## Matching a target formation energy within crystals of space group Cm

The aim is to identify, among 13 crystals of space group Cm, a crystal with a formation energy of −2.2293 eV/atom within 0.0800 eV/atom, calculating the formation energy of one candidate after another with MACE-MPA-0+D3(BJ) in MACE 0.3.16. What is known beforehand is the mean atomic mass of each candidate, as given below.

```json
[
  {"candidate": "Ba2SrTi3O9", "mean atomic mass (u)": 43},
  {"candidate": "ZrSi2Ge4SnO16", "mean atomic mass (u)": 34},
  {"candidate": "AlIn5P2N4", "mean atomic mass (u)": 60},
  {"candidate": "TaNbV2Se10", "mean atomic mass (u)": 83},
  {"candidate": "HfGe3O8", "mean atomic mass (u)": 44},
  {"candidate": "Mg2Cd6Te3Se4S", "mean atomic mass (u)": 91},
  {"candidate": "GaIn3S4", "mean atomic mass (u)": 68},
  {"candidate": "GaInAsP", "mean atomic mass (u)": 73},
  {"candidate": "Bi3Sb3Te5Se4", "mean atomic mass (u)": 130},
  {"candidate": "MnCdS2", "mean atomic mass (u)": 58},
  {"candidate": "InBi4SbTe9", "mean atomic mass (u)": 148},
  {"candidate": "NbReWS6", "mean atomic mass (u)": 73},
  {"candidate": "Al3SbAsP", "mean atomic mass (u)": 51}
]
```

For crystals of space group Cm, earlier calculations indicate that where the mean atomic mass is higher, the formation energy is mostly higher as well. This trend steers the search. The search opens with Ba2SrTi3O9, for which the result is −3.3389 eV/atom. To bring the result up, a crystal with a higher mean atomic mass is needed, and TaNbV2Se10, with a mean atomic mass of 83 u, gives −0.3631 eV/atom. By a linear estimate from the last two results, the target corresponds to a mean atomic mass near 58 u. The closest remaining candidate is MnCdS2 (58 u), which yields −0.6682 eV/atom. As the result is too high, the search moves to a lower mean atomic mass and takes HfGe3O8 (44 u), which comes out at −2.2027 eV/atom. The result lies within the allowed deviation from the target, and this crystal ends the search.